**Screening films with (100) faces that contain germanium for a target work function**

Among 12 films with (100) faces that contain germanium, I'm looking for one whose work function comes to 4.597 eV, within 0.030 eV. Method: PBE in the unnamed code, one candidate per run.

Here is the mean nearest-neighbour distance for each candidate, taken from earlier calculations.

| candidate | crystal structure | film | mean nearest-neighbour distance (Å) |
|---|---|---|---|
| Mn3Fe3Ge8Pb4(100) | – | 9 Å, Pb at the surface | 2.53 |
| Ni5Pd5Pt2Si5Ge3(100) | – | 8 Å, Pt at the surface | 2.34 |
| NiPdSiGe(100) | Pmn2_1 | 10.0 Å | 2.36 |
| ZrGeTe(100) | P4/nmm | 5.8 Å | 2.85 |
| TaCo3Ir3Si3Ge2(100) | – | 14 Å, Ta at the surface | 2.39 |
| NbMnGe4(100) | C2/m | 8.4 Å | 2.64 |
| TaWSi2Ge2(100) | C2/m | 4.1 Å | 2.56 |
| Ta2Ni5Pd5Si5Ge3(100) | – | 8 Å, Ta at the surface | 2.38 |
| Pt2SiGe(100) | Pmma | 7.5 Å | 2.47 |
| NiGe(100) | Pnma | 8.1 Å | 2.38 |
| MnFeGe4(100) | I422 | 5.9 Å | 2.45 |
| Si2GeC(100) | Pmn2_1 | 5.0 Å | 2.00 |

Earlier results for films with (100) faces that contain germanium show that those with a larger mean nearest-neighbour distance mostly have a smaller work function. That guides which candidate to try.

1. Candidate 1 is MnFeGe4(100), with a work function of 4.249 eV.
2. That's too low, so next is a crystal with a smaller mean nearest-neighbour distance: Ni5Pd5Pt2Si5Ge3(100), at 2.34 Å. It gives 4.830 eV.
3. Too high. Going to a larger mean nearest-neighbour distance, I picked TaCo3Ir3Si3Ge2(100) (2.39 Å), which gives 4.066 eV.
4. Too low. Going to a smaller mean nearest-neighbour distance, I picked NiPdSiGe(100) (2.36 Å), which gives 4.577 eV.

That is the one. Finished after four runs.